The aim is to find the biaxial strain in the (0001) plane at which the density of CdZnS2 (P3m1) reaches 4.694 g/cm³, within 0.010 g/cm³. This is determined from AM05 calculations in Quantum ESPRESSO. No runs can be made at settings other than -2.4, -1.2, 0, +1.2 and +2.4 %.

The search begins at 0 %, which gives 4.553 g/cm³. The value so far is too low. Since stretching a crystal usually lowers its density, the next setting is −1.2 %, which gives 4.626 g/cm³.

The linear estimate from the last two runs is about −2.3 %. The closest setting that can be run is −2.4 %, and it gives 4.701 g/cm³. The result lies close enough to the target of 4.694 g/cm³, so no further run is needed.